Finding the pressure at which Ti2MoN3 (Immm) reaches a target volume per atom

In this exercise, we look for the pressure at which Ti2MoN3 (Immm) has a volume per atom of 9.036 Å³, to within 0.020 Å³. The calculations use LDA in SIESTA. Keep in mind that runs exist for 0, 3, 6 and 12 GPa only.

At 0 GPa, the first calculation gives 9.349 Å³.

So far the value is too high. Since pressure lowers the volume per atom, the next run uses 6 GPa, which gives 9.191 Å³.

Drawing a straight line through the last two results, we expect the target at about 11.9 GPa. We run at the closest available setting, 12 GPa, and get 9.045 Å³.

The result is within the tolerance, and the search is finished after three runs.